Finding the strain along [100] under uniaxial stress that sets the volume per atom of CdAg2GeTe4 (I-42m)

Goal: find the strain along [100] under uniaxial stress that gives CdAg2GeTe4 (I-42m) a volume per atom of 32.097 Å³, to within 0.020 Å³. Each run is an r2SCAN calculation in VASP. Calculations exist for -4.5, -3, -1.5 and 0 % and for no other settings.

A first calculation at 0 % returns 32.224 Å³.

So far the result is too high. We know that stretching a crystal usually gives it more volume. This points to −3 %, which gives 32.051 Å³.

From the last two runs, a straight line hits the target at roughly −2.2 %. At −1.5 %, the closest setting, the result is 32.137 Å³.

The search ends without a match. The target of 32.097 Å³ falls between the results for −3 % and −1.5 %, but both miss the tolerance. −1.5 % comes closest, at 32.137 Å³. Linear interpolation gives about −2.2 % for the target.